Here we look for a crystal with a minimum direct gap of 0.80 eV, within 0.10 eV, among 14 crystals of three elements. One candidate at a time is calculated with PW91 using SIESTA 5.4.2. These calculations start from structures that had already been relaxed with LDA.

As a starting point, the known mean atomic mass of every candidate is listed in the table below.

| candidate | mean atomic mass (u) |
|---|---|
| Al2InSb3 (P3m1) | 89 |
| Y3In5N8 (Cmm2) | 60 |
| Al3BN4 (P-43m) | 18 |
| In2Si2O7 (C2/m) | 36 |
| Ga3AsP2 (I-4m2) | 58 |
| Ga7InN8 (P3m1) | 45 |
| SrHfN2 (R-3m) | 74 |
| Mg3Zn5O8 (Pm) | 33 |
| Y3Al5N8 (Cmm2) | 32 |
| AgGaS2 (I-42d) | 60 |
| ZrSi3O8 (Cmmm) | 25 |
| ScAl3N4 (P-43m) | 23 |
| AlBAs2 (R3m) | 47 |
| AlGaO3 (R3c) | 29 |

Among crystals of three elements, those with a higher mean atomic mass have mostly shown a smaller minimum direct gap in earlier results. That rule guides the choice here. To start, we calculate Ga7InN8 and obtain 1.07 eV. That is too high, so next is a crystal with a higher mean atomic mass: AlBAs2, at 47 u. It gives 0.84 eV. Here we have found the crystal we wanted, after two runs.